### Transverse speed of sound across crystals of space group Pnma: searching for a target value

Out of 8 crystals of space group Pnma, the goal is one with a transverse speed of sound of 1.19 km/s, within 0.05 km/s. Candidates are calculated one after another with PET-MAD-S 1.6 in UPET. From earlier calculations we already know the volume per atom of each candidate:

| candidate | volume per atom (Å³) |
|---|---|
| CuAsS2 | 19.8 |
| RbTlTe | 42.4 |
| HfTaSi | 17.4 |
| CsAlH4 | 19.5 |
| CaPb2 | 30.8 |
| AgSbS | 27.0 |
| SnAs2S4 | 23.9 |
| KTlTe | 37.9 |

Among crystals of space group Pnma, a larger volume per atom has mostly gone together with a lower transverse speed of sound in earlier results, and we can use that to pick candidates. The calculation for SnAs2S4, the first candidate, gives 1.45 km/s. The result is above the target, so I moved to a crystal with a larger volume per atom, namely AgSbS (27.0 Å³). That gives 1.28 km/s. Drawing a straight line through the last two points, the target sits near a volume per atom of 28.6 Å³. The closest remaining crystal is CaPb2, at 30.8 Å³, which gives 1.05 km/s. So the search ends without a hit. Going by the results so far and the rule that guided the search, the crystal we want should have a volume per atom between 27.0 Å³ and 30.8 Å³, but none of the candidates left untried falls in that window. The closest we got was AgSbS's, at 1.28 km/s, after three runs.